Which crystal should we pick? The candidates are 14 crystals of space group P2. The goal is a formation energy of -2.7676 eV/atom, within 0.1000 eV/atom. We compute the formation energy of each candidate separately, with PBEsol in VASP 6.6.1.

Earlier calculations give the mean nearest-neighbour distance of each candidate. They are listed below.

```
candidate    mean nearest-neighbour distance (Å)
InAu9Sn2                                  2.8555
NiCu2Ag                                   2.5804
Na6WPbO8                                  2.1155
TiVMoSi6                                  2.4966
LaLuTaNbO8                                1.9831
HfSiGeSnSe8                               2.4298
ScNb2InO8                                 1.9453
WGePbO6                                   1.7960
MgZnW2O8                                  1.8811
Hf2Ti2CN                                  2.1275
Zr2TiVSi8                                 2.5340
ZrSn3O8                                   2.0411
HfSiO4                                    1.7091
TaAl2PO8                                  1.7772
```

Among crystals of space group P2, a larger mean nearest-neighbour distance mostly goes with a higher formation energy. This guides our choice. Our first calculation is for InAu9Sn2. It gives -0.0743 eV/atom. Too high, so the next pick has a smaller mean nearest-neighbour distance. That is ZrSn3O8, at 2.0411 Å, and it comes out at -2.1887 eV/atom. Fit a straight line to the last two points. The target falls at a mean nearest-neighbour distance of roughly 1.8181 Å. We pick WGePbO6 (1.7960 Å), the nearest one left. We get -1.6736 eV/atom. The result for WGePbO6 moved away from the target. This goes against the rule of thumb. So the mean nearest-neighbour distance is not all that counts. We carry on. Since the value exceeds the target, the next candidate should have a smaller mean nearest-neighbour distance. This is HfSiO4, at 1.7091 Å, which yields -3.1011 eV/atom. A linear estimate from the last two results points to a mean nearest-neighbour distance near 1.7294 Å. The closest remaining candidate is TaAl2PO8, with 1.7772 Å. Its result is -2.7101 eV/atom. This crystal meets the target, -2.7676 eV/atom, and we stop after five runs.